Which of 11 films with (110) faces has an ionisation energy of 7.78 eV, within 0.10 eV? We calculate the ionisation energy one candidate at a time with PBEsol in GPAW 26.7.0.

Previous calculations provide the following values of mean nearest-neighbour distance for the candidates:

```
candidate,crystal structure,film,mean nearest-neighbour distance (Å)
SnPbTe2(110),P4/mmm,12.7 Å,2.99
K2AgF3(110),–,"11 Å, Ag at the surface",2.47
HfC(110),zinc blende,7.1 Å,2.10
CaTe(110),rock salt,8.9 Å,3.05
LiI(110),rock salt,8.4 Å,2.77
SiO2(110),rutile,8.9 Å,1.74
GeS2(110),I-42d,13.8 Å,2.19
Li3ICl2(110),I4/mmm,13.7 Å,2.52
AlP(110),zinc blende,5.8 Å,2.35
CuI(110),zinc blende,18.9 Å,2.56
BaTe(110),rock salt,9.8 Å,3.36
```

For films with (110) faces, a lower ionisation energy has mostly been found together with a larger mean nearest-neighbour distance, and the selection relies on this. Starting with K2AgF3(110), we obtain an ionisation energy of 6.33 eV. The value is too low. Next comes HfC(110), with a smaller mean nearest-neighbour distance of 2.10 Å, giving 3.41 eV. The rule of thumb fails for HfC(110), whose result moved away from the target. The mean nearest-neighbour distance alone does not decide the outcome. To raise the result, the search moves to a smaller mean nearest-neighbour distance with SiO2(110) (1.74 Å), which gives 7.75 eV. SiO2(110) gives 7.75 eV, which meets the target of 7.78 eV. In total, three runs were needed.